### TiCrN2 (R-3m): reaching a target change in volume per atom by varying the pressure

At which pressure does the change in volume per atom of TiCrN2 (R-3m) reach -1.4 %, within 0.1 %? We answer this with calculations using MACE-MPA-0 in MACE. The calculations can be done only at 1.5, 3, 4.5 and 6 GPa.

We begin with 1.5 GPa. This gives -0.6 %. The first run was made at an extreme setting. Its result was too high. That leaves only the settings on one side. The next choice is 3 GPa, which gives -1.2 %. The last change helped, but not enough. We go on to 4.5 GPa, which gives -1.8 %. The target, -1.4 %, falls between the results for 3 GPa and 4.5 GPa. No setting lies between these two. Neither result is close enough. The best available is 3 GPa, which gives -1.2 %. Linear interpolation puts the target at about 3.5 GPa.